### Dependence of the lattice parameter a of SnC5N8 (I-4) on pressure

A search was made for the pressure that brought the lattice parameter a of SnC5N8 (I-4) to 6.5555 Å, within 0.0090 Å, using calculations with PBEsol in VASP. Only the settings 0, 3, 6 and 9 GPa were accessible to the calculations.

At 9 GPa, the initial calculation yielded 6.4459 Å. The current value was too low, and because pressure usually shortens the lattice parameters, the search turned to the side this implied. At 3 GPa the result was 6.5605 Å. This met the target of 6.5555 Å within the tolerance, and no further runs were made.